# The elastic constant C12 of crystals that contain copper: a targeted screening

The elastic constant C12 of 11 crystals that contain copper is to be calculated with PBEsol in Quantum ESPRESSO 7.5, one candidate at a time, until one meets 61.06 GPa within 5.00 GPa. For each candidate, the volume per atom has already been calculated, and these values are collected in the following table.

```json
[
  {"candidate": "CuRh2Sn", "structure": "Heusler", "volume per atom (Å³)": 14.38},
  {"candidate": "CuAg3", "structure": "Cu3Au type", "volume per atom (Å³)": 15.39},
  {"candidate": "Al2Cu", "structure": "I4/mcm", "volume per atom (Å³)": 14.43},
  {"candidate": "CuRu2", "structure": "CdI2 type", "volume per atom (Å³)": 12.95},
  {"candidate": "Cu3Pt", "structure": "Cu3Au type", "volume per atom (Å³)": 12.27},
  {"candidate": "HfAlCu2", "structure": "Heusler", "volume per atom (Å³)": 14.41},
  {"candidate": "CuBr", "structure": "wurtzite", "volume per atom (Å³)": 21.77},
  {"candidate": "ScGaCu2", "structure": "Heusler", "volume per atom (Å³)": 14.10},
  {"candidate": "GaCuO2", "structure": "R-3m", "volume per atom (Å³)": 10.91},
  {"candidate": "Cu3N", "structure": "ReO3 type", "volume per atom (Å³)": 13.34},
  {"candidate": "GaCuSe2", "structure": "I-42d", "volume per atom (Å³)": 21.41}
]
```

Since earlier results for crystals that contain copper show a larger volume per atom mostly accompanying a lower elastic constant C12, the search among them relied on this tendency.

The first candidate is Al2Cu, whose elastic constant C12 comes out as 77.64 GPa.

To bring the result down, we choose a crystal with a larger volume per atom, CuAg3 at 15.39 Å³, which gives 115.92 GPa.

With CuAg3, the result moves away from the target despite the rule of thumb, so the volume per atom is not the only factor. The search goes on. Since the result lies above the target, we turn to a crystal with a larger volume per atom, namely GaCuSe2 (21.41 Å³), which yields 59.22 GPa.

Since this result lies within the tolerance, the crystal is the one sought, and no further candidates were needed.